The strain along [100] under uniaxial stress is sought at which NiSbTe4 (P2/m) has a volume per atom of 25.829 Å³, with a tolerance of 0.010 Å³. Calculations with PBE+D3(BJ) in VASP 6.6.1 decide the question. The set of permitted settings is restricted to -1.6, -0.8, 0, +0.8 and +1.6 %.

A first calculation at 0 % returns 25.895 Å³.

The current result is too high, and stretching a crystal usually gives it more volume. The search therefore moves to -1.6 %. Result: 25.785 Å³.

A straight line through the two most recent runs puts the target at roughly -0.96 %. The next run uses -0.8 %, the closest possible setting, and yields 25.832 Å³.

With this result the target of 25.829 Å³ is reached within the tolerance, and the search stops.